## Biaxial strain in its plane as a means of setting the mean nearest-neighbour distance of SiSnSe2S2 (single layer)

At which biaxial strain in its plane does the mean nearest-neighbour distance of SiSnSe2S2 (single layer) come to 2.462 Å, to within 0.003 Å? Calculations with r2SCAN in GPAW are used to answer this. Calculations are available only at the following settings: 0, +1.5, +3 and +6 %.

Starting at 0 %, the value obtained is 2.442 Å. So far the result is too low. It is known that stretching a crystal usually moves its atoms apart. The search therefore moves to +1.5 %, which yields 2.456 Å.

Although the last step brought the value closer to the target, it was insufficient, and a run at +3 %, further along, follows. It yields 2.470 Å. The target of 2.462 Å is not reached within the tolerance at any available setting. It falls between the values obtained at +1.5 % and +3 %, which are neighbours in the list of settings. The setting +1.5 % gives the nearest value, 2.456 Å, and linear interpolation suggests about +2.1 % for the target.

A complete list of the runs, arranged in the order in which they were made, is given in the table below.

<table>
<tr><th>strain (%)</th><th>mean nearest-neighbour distance (Å)</th></tr>
<tr><td>0</td><td>2.442</td></tr>
<tr><td>1.5</td><td>2.456</td></tr>
<tr><td>3</td><td>2.470</td></tr>
</table>